For ZrHfNbN3 (Imm2), we search for the biaxial strain in the (001) plane that yields a mean nearest-neighbour distance of 2.2251 Å, allowing a deviation of 0.0020 Å. Each trial is a calculation with PBE in GPAW 26.7.0. The calculations, however, can only be carried out at -0.8, 0, +0.8 and +1.6 %, and at no other settings.

A first calculation at 0 % returns 2.2366 Å.

The result up to this point is too high. It is known that stretching a crystal usually moves its atoms apart, so the setting has to be shifted accordingly, and with −0.8 % the calculation gives 2.2245 Å.

With this result inside the tolerance, the search stops, having taken two runs in total.